Identification of a crystal with a specified net spin moment per atom among crystals of space group P4/mmm

The aim is to identify which of 14 crystals of space group P4/mmm has a net spin moment per atom of 0.751 μB within 0.080 μB. Candidates are calculated one after another with PBEsol in Quantum ESPRESSO.

Values of density of states near the Fermi level from earlier calculations are given for each candidate in the following table.

| candidate | DOS within 0.2 eV of the Fermi level (states/eV per atom) |
|---|---|
| Fe3Co2Ni | 1.02 |
| Mn6GaInN2 | 0.80 |
| Ca2NbFeO6 | 0.29 |
| VCdSeO2 | 0.37 |
| La2FeSiO6 | 0.21 |
| Sr2MnCoO6 | 0.60 |
| Ti2MnFe | 0.64 |
| Sr2CrCoO6 | 0.66 |
| TaCrC2 | 0.60 |
| AlNi6Cu | 1.07 |
| TiTaPb2O6 | 0.30 |
| Sr2TiCoO6 | 0.41 |
| Fe4Co3Ni | 0.95 |
| HfCrN2 | 0.33 |

In earlier results for crystals of space group P4/mmm, the net spin moment per atom is mostly larger when the density of states near the Fermi level is higher. The selection of candidates is based on this.

The first candidate is Ti2MnFe, for which a net spin moment per atom of 0.128 μB is obtained.

This result is below the target, so a crystal with a higher density of states near the Fermi level is taken next: Fe4Co3Ni, whose density of states near the Fermi level is 0.95 states/eV per atom. It gives 2.131 μB.

A linear estimate from the last two results places the target near a density of states near the Fermi level of 0.74 states/eV per atom. The closest remaining candidate is Mn6GaInN2, at 0.80 states/eV per atom, which yields 0.730 μB.

The target is thereby met within the tolerance, and this crystal is taken as the one looked for.